### Finding the strain along [0001] under uniaxial stress that gives MgZnO2 (P3m1) the wanted band gap

So here's the problem: for MgZnO2 (P3m1), what strain along [0001] under uniaxial stress gives a band gap of 1.528 eV, to within 0.005 eV? We'll work it out with PBEsol calculations in Quantum ESPRESSO. Runs exist for -2, -1, 0, +1 and +2 %. Those are the only settings we can pick from.

At 0 %, the first calculation comes out at 1.538 eV. That's too high, but one run doesn't tell us which way to go, so we try -1 % next. It gives 1.556 eV. If we draw a straight line through the last two runs, it reaches the target at about +0.6 %. The nearest setting we can use is +1 %, and that gives 1.513 eV. Between 0 % and +1 % there is no other setting to try, and the target of 1.528 eV lies between their results. Neither is within the tolerance. The best we have is 0 %, with 1.538 eV. A straight-line interpolation suggests the target would sit near +0.4 %.